### Adjusting the biaxial strain in the (001) plane to obtain a target volume per atom for Ta2O5 (Cmmm)

The question addressed here was at which biaxial strain in the (001) plane the volume per atom of Ta2O5 (Cmmm) would equal 13.991 Å³ to within 0.040 Å³. It was answered with LDA calculations in VASP 6.6.1. The grid of settings comprised -1.6, -0.8, 0, +0.8 and +1.6 % only.

At -0.8 %, the initial calculation yielded 13.399 Å³. The run so far had given a value that was too low. The next setting, 0 %, was taken on the side indicated because stretching a crystal usually gives it more volume. It yielded 13.604 Å³.

According to a linear estimate based on the last two runs, the target lay at about +1.51 %. The next run was therefore made at +1.6 %, giving 14.018 Å³. This was within the tolerance, and the search ended.